I search for the pressure at which the effective electron mass of AlB3N4 (Imm2) comes to 0.654 mₑ, accepting a deviation of 0.008 mₑ. Each run is an r2SCAN calculation in VASP 6.6.1. I took the crystal structures from earlier relaxations with r2SCAN+D3(BJ). For the calculations, I am limited to 0, 1, 2 and 4 GPa.

My first calculation is at 0 GPa, and the result is 0.715 mₑ. Starting from the extreme setting gave a value that is too high, so I move inward to 2 GPa. The result is 0.605 mₑ. A straight line through the last two runs reaches the target at about 1.1 GPa. The nearest available setting is 1 GPa, which gives 0.651 mₑ. This is within the tolerance, so the search ends here after three runs.